Which strain along [0001] under uniaxial stress gives CdSnPb2Se4 (R3m) a transverse strain of 0.29 %, within 0.05 %? Runs with SCAN+rVV10 in VASP 6.6.1 are used to find it. Runs are available only at -1.6, -0.8, +0.8 and +1.6 %.

The first run, at −1.6 %, gives 0.53 %. So far the result is too high. Because a crystal that is stretched in one direction usually shrinks across it, the search moved to +0.8 %. That run gave −0.27 %. The last two runs, joined by a straight line, point to about −0.88 %. The next run is at −0.8 %, the nearest setting. It gives 0.27 %. No further runs are needed. The tolerance is met.